# Finding the right share of Pt replaced by Ir for the bulk modulus of Pt (fcc)

To find the share of Pt replaced by Ir at which Pt (fcc) has a bulk modulus of 362.21 GPa (within 5.00 GPa), I did a series of PBEsol runs with VASP 6.6.1. Bear in mind that the only settings available for runs are 0, 25, 50, 75 and 100 %.

I started at 100 %, which gave 391.34 GPa. The first run used a setting at one end of the range, and its result was too high. That leaves only the settings on one side, so I tried 50 % next, which gave 337.73 GPa. A linear estimate from the last two points puts the target at roughly 73 %, so the next run was at 75 %, the closest available setting, giving 363.27 GPa. That falls within the tolerance, so no further runs were needed.